For K2CuPbCl6 (Fm-3m), we ask which pressure gives a mean nearest-neighbour distance of 2.649 Å, with a tolerance of 0.002 Å, and answer it with PBEsol runs in VASP. Runs can be performed at 0, 0.5, 1 and 1.5 GPa, but not at any intermediate setting.

The first calculation, at 1.5 GPa, yields 2.638 Å. The value we have is too low, and pressure usually brings the atoms closer together. This places the next run at 0.5 GPa, which returns 2.660 Å. Fitting a straight line to the last two runs gives about 1.00 GPa. Running at 1 GPa, the nearest setting, yields 2.649 Å. That result meets the target of 2.649 Å within the tolerance, and we stop after three runs.